We want to find the biaxial strain in its plane that brings the band gap of Bi3SbTe4Se2 (single layer) to 0.79 eV, within 0.01 eV. The band gap is calculated with PBE+rVV10L, using VASP. Before these calculations, the structures were relaxed with PBEsol. The available settings are limited to -0.75, 0, +0.75 and +1.5 %, and no runs are possible between or beyond them.

At 0 %, the first calculation gives 0.90 eV.
That is above the target, but one point does not tell which way to go. A run at -0.75 % gives 0.96 eV.
The straight line through the last two points crosses the target at about +1.38 %. Running at +1.5 %, the closest available setting, gives 0.79 eV.
This is within the tolerance, so the search ends here after three runs.

All of the runs described above appear in the table below, listed in order of execution.

| strain (%) | band gap (eV) |
|---|---|
| 0 | 0.90 |
| -0.75 | 0.96 |
| 1.5 | 0.79 |